Using PBE+D3 in Quantum ESPRESSO 7.5, the effective hole mass is calculated candidate by candidate until one of the 11 crystals of space group R3m comes within 0.01 mₑ of 0.32 mₑ. These calculations start from structures that had already been relaxed with PBEsol. Earlier calculations give the minimum direct gap for every candidate, as listed here.

| candidate | minimum direct gap (eV) |
|---|---|
| Al2GaIn2N5 | 0.76 |
| AlBP2 | 1.49 |
| Al2AsP | 2.23 |
| Al3In4As4P3 | 0.50 |
| Zn3Cd2Se2S3 | 0.85 |
| SiC | 3.27 |
| GaAlP2 | 1.88 |
| Cd5SeS4 | 0.75 |
| Zn3Be2Se2S3 | 2.11 |
| NaAgBrCl | 2.36 |
| AlInP2 | 1.60 |

For crystals of space group R3m, earlier results suggest that the effective hole mass is mostly larger where the minimum direct gap is larger. Candidates are chosen with this in mind.

The first candidate is SiC, and its effective hole mass comes out as 0.62 mₑ. Too high. The search turns to NaAgBrCl, whose minimum direct gap of 2.36 eV is smaller, and finds 1.14 mₑ. The result for NaAgBrCl moved away from the target, against the rule of thumb, so minimum direct gap is not all that counts. The search goes on. With the result too high, Al3In4As4P3 follows, having a smaller minimum direct gap of 0.50 eV. It gives 0.16 mₑ. By a linear estimate from the last two results, the target corresponds to a minimum direct gap of about 0.80 eV. Among those left, Al2GaIn2N5 is nearest with 0.76 eV. It gives 0.45 mₑ. Following a straight line through the previous two results, a minimum direct gap of about 0.64 eV should hit the target. The candidate nearest to that is Cd5SeS4 (0.75 eV), giving 0.32 mₑ. The search ends here, since this crystal meets the target of 0.32 mₑ.